I want the mean nearest-neighbour distance of ZrHfW2Mo2 (Imm2) to come to 2.820 Å, within 0.002 Å, and I search for the pressure that achieves this with r2SCAN calculations in VASP. I can only run the calculations at 0, 3, 6 and 9 GPa, so the answer must be picked from these settings.

At 0 GPa, the first result is 2.833 Å. The current result is too high. I use the fact that pressure usually brings the atoms closer together to choose the side, and run 6 GPa. The result is 2.807 Å. Drawing a straight line through the last two results, I expect the target near 3.0 GPa. I run the closest available setting, 3 GPa, and get 2.820 Å. That is within the tolerance, which ends the search.